Using GPAW with HSE06@PBE, we searched for the biaxial strain in the (0001) plane that brought the band gap of AlGaSbAs (P3m1) to 0.80 eV, within a tolerance of 0.01 eV. The geometries were taken from an earlier relaxation with PBE. Only the settings -1.6, -0.8, 0 and +0.8 % were available for the calculations.

A first calculation was performed at 0 % and yielded 0.74 eV.

As the value lay below the target and its dependence on the setting was not yet known, a second point at -0.8 % was calculated. It gave 0.80 eV.

This value fell within the tolerance, so the search was concluded after two runs.